Which of the bismuth-doped crystals that contain sulfur has the wanted change in volume per atom

Search among 9 bismuth-doped crystals that contain sulfur for one with a change in volume per atom of 3.26 %, with a tolerance of 0.10 %. The change in volume per atom of each candidate is calculated in turn, with PBEsol in GPAW 26.7.0. The table below collects the distance to the site's neighbours of each candidate, known from previous calculations.

```
candidate  crystal structure                                                             defect  mean distance to neighbours (Å)
SiS2                  P2_1/c                                         Bi-doped, cell of 36 atoms                           2.6167
PtTeS                   P3m1                                         Bi-doped, cell of 27 atoms                           2.7332
Ge4Te2SeS                 Pm                                         Bi-doped, cell of 32 atoms                           2.9383
Ge2TeS                    Pm  Bi-doped, −1% biaxial strain in the (001) plane, cell of 32 atoms                           2.9032
HfSnS4                  Imma                                         Bi-doped, cell of 24 atoms                           2.7105
Zn3CdSeS3                 Pm  Bi-doped, +1% biaxial strain in the (001) plane, cell of 32 atoms                           2.6478
MnCr2S4               spinel                                         Bi-doped, cell of 28 atoms                           2.5948
TiSn3S8                 R-3m                                         Bi-doped, cell of 24 atoms                           2.7038
TaCu3S4                P-43m                                         Bi-doped, cell of 32 atoms                           2.7087
```

For bismuth-doped crystals that contain sulfur, past results show a larger distance to the site's neighbours usually together with a smaller change in volume per atom. Candidates are picked accordingly. A first calculation on Bi-doped MnCr2S4 returns 4.68 %. Too high. Next is Bi-doped HfSnS4, which has a larger distance to the site's neighbours (2.7105 Å), giving 2.31 %. The linear estimate from the last two results is a distance to the site's neighbours of about 2.6641 Å. Of the crystals left, Bi-doped Zn3CdSeS3, at 2.6478 Å, is nearest, and it gives 1.47 %. Against expectation, Bi-doped Zn3CdSeS3 lands further from the target. Clearly distance to the site's neighbours is not the only factor, and the search continues. With the value too low, Bi-doped SiS2 comes next for its smaller distance to the site's neighbours of 2.6167 Å, and it gives 3.25 %. This is the crystal we were looking for, so the search stops here.